# Searching among crystals of space group P-62m for a given product of resistivity and mean free path

Which of 12 crystals of space group P-62m has a product of resistivity and mean free path of 10.16 ×10⁻¹⁶ Ω m², within 0.10 ×10⁻¹⁶ Ω m²? To answer this, we calculate the product of resistivity and mean free path of one candidate after another with PBEsol in VASP 6.6.1.

For each candidate, the volume per atom has already been calculated. The table gives these values.

```json
[
  {"candidate": "MgCd5", "volume per atom (Å³)": 20.7},
  {"candidate": "InCu5", "volume per atom (Å³)": 12.9},
  {"candidate": "AlAu5", "volume per atom (Å³)": 16.6},
  {"candidate": "AlCu5", "volume per atom (Å³)": 11.8},
  {"candidate": "InPd5", "volume per atom (Å³)": 15.3},
  {"candidate": "Mg5Cd", "volume per atom (Å³)": 21.6},
  {"candidate": "Rh5Mo", "volume per atom (Å³)": 13.7},
  {"candidate": "Mg5Zn", "volume per atom (Å³)": 20.6},
  {"candidate": "AlAg5", "volume per atom (Å³)": 16.3},
  {"candidate": "NaLi5", "volume per atom (Å³)": 22.8},
  {"candidate": "AlRu5", "volume per atom (Å³)": 13.4},
  {"candidate": "InAg5", "volume per atom (Å³)": 17.3}
]
```

For crystals of space group P-62m, earlier results indicate that the product of resistivity and mean free path is mostly larger where the volume per atom is larger. The choice of candidate is guided accordingly.

The first calculation, for InAg5, yields a product of resistivity and mean free path of 10.70 ×10⁻¹⁶ Ω m². The result exceeds the target. We therefore turn to AlAg5, whose volume per atom is smaller at 16.3 Å³, and obtain 10.48 ×10⁻¹⁶ Ω m². From a linear estimate based on the last two results, the target should lie at a volume per atom of about 14.8 Å³. The nearest candidate left is InPd5 (15.3 Å³), which gives 10.09 ×10⁻¹⁶ Ω m². This crystal is therefore the one sought, and the search ends here.